This search looks for the thickness of a film with (100) faces at which the ionisation energy of TiO2 (Pbcn) comes to 7.747 eV, within 0.004 eV. Each run uses PBE in CP2K. All structures come from an earlier relaxation with PBEsol. Only the values 4.5, 6.8, 9.1 and 11.3 Å can be sampled in the calculations.

The first run, at 11.3 Å, gives 7.735 eV.

Run one used the outermost setting, and the value came out too low. The remaining settings are all on one side. The search moved to 9.1 Å. This run gave 7.746 eV.

This result lies close enough to the target of 7.747 eV. The search stops after two runs.